MgMoN2 (P6_3/mmc) and biaxial strain in the (0001) plane: a step-by-step search for a wanted lattice thermal conductivity at 300 K

This search asks which biaxial strain in the (0001) plane gives MgMoN2 (P6_3/mmc) a lattice thermal conductivity at 300 K of 46.63 W/(m K), with a tolerance of 1.00 W/(m K). The answer comes from a series of calculations with PBEsol in VASP. Only -2, -1, 0, +1 and +2 % are available as settings for the runs, and any answer must be chosen from among them.

The first run is made at -2 % and gives a value of 68.93 W/(m K). Since the first run sat at the edge of the available settings and its value was too high, all remaining candidates lie on one side. Of these, -1 % comes next, and it gives 61.69 W/(m K). A straight line through the last two runs reaches the target at about +1.1 %. The nearest setting available is +1 %, and it gives 47.19 W/(m K). With 47.19 W/(m K) at +1 %, we have reached the target of 46.63 W/(m K). The search took three runs.